The aim is to find which of 11 crystals of space group P-6m2 that contain fluorine has an effective electron mass of 0.458 mₑ, to within 0.010 mₑ. The effective electron mass is calculated with r2SCAN in VASP, one candidate at a time.

Values of the minimum direct gap for all candidates, obtained in earlier calculations, are collected in the table below.

```
candidate	minimum direct gap (eV)
KSrCO3F	4.715
KCdCO3F	2.624
KZnCO3F	2.087
RbCaCO3F	4.965
NaSrCO3F	4.159
KMgCO3F	4.434
NaCdCO3F	2.886
KCdGeO3F	1.523
RbCdCO3F	2.382
RbZnCO3F	1.684
SrAgCO3F	2.321
```

The choice is guided by earlier results for crystals of space group P-6m2 that contain fluorine: within that group, those with a larger minimum direct gap mostly show a larger effective electron mass.

The search starts with RbCdCO3F, which gives 0.425 mₑ. Since the result falls short of the target, KCdCO3F is chosen next for its larger minimum direct gap of 2.624 eV. Its value is 0.436 mₑ. A linear estimate from the last two results places the target at a minimum direct gap of about 3.108 eV. The nearest remaining candidate is NaCdCO3F, at 2.886 eV, which yields 0.453 mₑ. The crystal sought has therefore been found, after three runs.